Which of 14 crystals of space group P1 that contain nitrogen has a volume per atom of 10.80 Å³, within 0.30 Å³? The volume per atom is calculated with LDA in SIESTA, one candidate at a time.

Each candidate is listed below with its known mean atomic mass.

```
candidate     mean atomic mass (u)
YSc2AlN4                        33
Mg4Si2GeSnN8                    29
YSc2GaN4                        38
YScAl2N4                        30
GaIn5As4N2                      81
Ta3Nb3P2N4                      78
Ta3Nb3P4N2                      81
Mg4SiGe2SnN8                    31
YSc2InN4                        44
Ga6As3PN2                       59
Y2ScAl5N8                       29
ScAl6GaN8                       24
Ga6AsP3N2                       51
Si2Ge3SnN8                      36
```

Among crystals of space group P1 that contain nitrogen, earlier results link a higher mean atomic mass to a larger volume per atom in most cases. This guides the search.

1. For YSc2AlN4, the first candidate, the volume per atom is 11.27 Å³.
2. The value exceeds the target. A lower mean atomic mass is called for. Mg4SiGe2SnN8 has 31 u and gives 11.89 Å³.
3. Mg4SiGe2SnN8 does not follow the rule of thumb. Its result is further from the target. Other factors besides the mean atomic mass must matter. We go on. Since the result is too high, ScAl6GaN8 comes next. Its mean atomic mass of 24 u is lower. The calculation gives 10.77 Å³.

This is the crystal that was sought.